**Tuning the mean nearest-neighbour distance of K3NaCrCl6 (R-3m) through the pressure**

The mean nearest-neighbour distance of K3NaCrCl6 (R-3m) depends on the pressure. We look for the pressure that gives 2.6563 Å, within 0.0060 Å. For this we run r2SCAN calculations in VASP 6.6.1. Only a fixed set of settings is available. These are 0, 2, 4 and 8 GPa.

We begin with 0 GPa. This gives 2.7021 Å. So far the result is too high. Since pressure usually brings the atoms closer together, we move to 2 GPa. The result is 2.6600 Å. The result agrees with 2.6563 Å within the tolerance. The search ends after two runs.